The task is to find the share of Cl replaced by Br at which CsRbPdCl6 (F-43m) has a density of 4.70 g/cm³, to within 0.05 g/cm³. Calculations with PBEsol, performed in GPAW, provide the answer. Each run must use one of the following settings: 0, 16.7, 50, 83.3 and 100 %.

The run at 16.7 % serves as a starting point and gives 3.79 g/cm³. The result falls short of the target. With only one run, the direction is not yet known, so 83.3 % is tried next, giving 4.51 g/cm³. The last step went in the right direction but not far enough, so the next run is made further on, at 100 %. It gives 4.68 g/cm³. Since this is within the tolerance, the search is complete.